Which of 12 crystals that contain barium has a formation energy of -2.1442 eV/atom, within 0.1000 eV/atom? You calculate the formation energy for one candidate at a time with PBEsol in GPAW. Here is the known mean atomic mass of each candidate.

| candidate | structure | mean atomic mass (u) |
|---|---|---|
| Ba3Zr2SnO9 | P-3m1 | 57.1 |
| BaGe5 | Imma | 83.4 |
| Ba3Mn2IrO9 | R3m | 57.2 |
| Ba3Nb2PbO9 | P6_3/mmc | 63.3 |
| BaSr3Sn4O8 | P1 | 62.7 |
| BaInBi | I4_1md | 153.7 |
| BaSn3 | P6_3/mmc | 123.4 |
| BaSrZrNbO6 | F-43m | 50.5 |
| BaZrPt4 | F-43m | 168.1 |
| BaPd2As2 | I4/mmm | 100.0 |
| BaPd2P2 | P4/mmm | 82.4 |
| BaSrPb2O6 | Fm-3m | 73.5 |

The choice follows a trend from earlier results for crystals that contain barium. Where the mean atomic mass is higher, the formation energy is mostly higher as well. You start with BaGe5, which gives -0.2557 eV/atom. To bring the value down, you take BaSrZrNbO6, with a lower mean atomic mass (50.5 u), and obtain -3.1391 eV/atom. From a linear estimate, the target sits at a mean atomic mass of about 61.9 u. BaSr3Sn4O8, with 62.7 u, is the nearest candidate left and gives -2.0798 eV/atom. The value is close enough to -2.1442 eV/atom, so this crystal is the answer.